Which of 11 films with (001) faces has an ionisation energy of 7.29 eV, within 0.10 eV? Candidates are calculated one by one, using r2SCAN in VASP 6.6.1.

The band gap of each candidate is known from earlier calculations and is listed below.

| candidate | crystal structure | film | band gap (eV) |
|---|---|---|---|
| PdF2(001) | rutile | 3.5 Å | 0.23 |
| CaSe(001) | rock salt | 14.7 Å | 2.64 |
| CsGaS2(001) | C2/c | 8.3 Å | 3.17 |
| Zn2CuAs2O8(001) | P-1 | 6.3 Å | 1.63 |
| Si(001) | Ia-3 | 10.0 Å, H-capped | 0.64 |
| ZrHfO4(001) | P-42_1m | 6.4 Å | 4.50 |
| CaSO4(001) | Cmcm | 3.5 Å | 5.63 |
| SnTe(001) | rock salt | 9.4 Å | 0.44 |
| BeO(001) | P4_2/mnm | 10.8 Å | 6.22 |
| SiSn(001) | Pmma | 12.2 Å, H-capped | 0.54 |
| MgHf2O5(001) | Cmcm | 10.4 Å | 4.17 |

Past results for films with (001) faces suggest that a larger band gap mostly means a higher ionisation energy, and this is used to guide the search. First candidate: PdF2(001), giving an ionisation energy of 5.69 eV. This is below the target, so a crystal with a larger band gap was chosen next: CsGaS2(001), whose band gap is 3.17 eV. It gives 5.53 eV. The result for CsGaS2(001) moved away from the target, contrary to the rule of thumb, so the band gap is not the only factor at work. Next comes BeO(001), chosen for its larger band gap of 6.22 eV because the last result was too low, and it yields 7.30 eV. That matches the target of 7.29 eV, so this is the crystal being looked for.